You want to know what biaxial strain in the (010) plane brings the density of TaNbW2S8 (Pmm2) to 6.39 g/cm³, give or take 0.03 g/cm³. I find out with PBE+D3(BJ) in GPAW. The available runs cover 0, +1.5, +3 and +4.5 %, with nothing in between.

The first result, at +3 %, is 6.53 g/cm³.

At this point the result is too high, and stretching a crystal usually lowers its density. That points to +4.5 %, and the run there gives 6.38 g/cm³.

This lies within the tolerance, so I stop the search.